We now ask at which pressure the lattice parameter a of BaZr2PbO6 (P4/mmm) reaches 4.185 Å, to within 0.004 Å, and we answer this with calculations using SevenNet-0+D3(BJ) in SevenNet. The calculations, however, can be carried out only at 0, 3, 6 and 9 GPa, so any answer has to come from among these settings.

The first run, at 9 GPa, gives 4.140 Å. We know that pressure usually shortens the lattice parameters. With the current value too low, this points us toward 6 GPa, and the run there gives 4.162 Å. If we draw a straight line through the last two results, it meets the target at roughly 2.9 GPa. We therefore run at 3 GPa, the closest setting available, and obtain 4.185 Å. The result therefore lies close enough to the target of 4.185 Å, and we stop after three runs.